## Search among crystals that contain aluminium for a target band gap

A search was made among 9 crystals that contain aluminium for a band gap of 0.6 eV, within 0.1 eV, with each candidate calculated in turn using r2SCAN in VASP.

For each candidate, the mean nearest-neighbour distance obtained in earlier calculations is listed in the table that follows.

| candidate | mean nearest-neighbour distance (Å) |
|---|---|
| TiNbAl6 (P4/mmm) | 2.7858 |
| Al2GaInSb3As (Pm) | 2.5984 |
| Al3Ga2As3P2 (R3m) | 2.4005 |
| ZnAl2 (CdI2 type) | 2.7908 |
| AlCdSbS (R3m) | 2.4628 |
| Al4Te3S (Pm-3m) | 2.8522 |
| AlGaIn2P4 (P-4m2) | 2.4244 |
| Al3Ga3SbAs3P2 (P31m) | 2.4246 |
| Sc2AlGaN4 (Pmmm) | 2.1556 |

For crystals that contain aluminium, previous results indicated that the mean nearest-neighbour distance and the band gap mostly moved in opposite directions, those with a larger mean nearest-neighbour distance having a smaller band gap. This informed the selection.

The first calculation, for Al3Ga3SbAs3P2, yielded 1.5 eV.

Being too high, the result led to the choice of TiNbAl6, a crystal with a larger mean nearest-neighbour distance of 2.7858 Å, which yielded 0.0 eV.

By a linear estimate from the two latest results, the target corresponds to a mean nearest-neighbour distance of about 2.6413 Å. The closest remaining candidate, Al2GaInSb3As at 2.5984 Å, yielded 0.4 eV.

A linear estimate based on the last two results gave a mean nearest-neighbour distance of about 2.5047 Å. The candidate AlCdSbS, with 2.4628 Å, was closest and resulted in 0.6 eV.

This result identified the crystal that had been sought, after four runs.